The aim is to find the strain along [110] under uniaxial stress at which the density of Al4Ni3Pt (P4/mmm) reaches 8.093 g/cm³, to within 0.005 g/cm³. This is answered with PBEsol calculations in VASP 6.6.1. It should be borne in mind that the workflow permits runs at -4.5, -3, -1.5 and 0 % alone.

Starting at −4.5 % yields 8.128 g/cm³.

The value so far is too high. Since stretching a crystal usually lowers its density, the next setting lies on the side this indicates, and −3 % gives 8.092 g/cm³. This is within tolerance of the target, so the search ends here.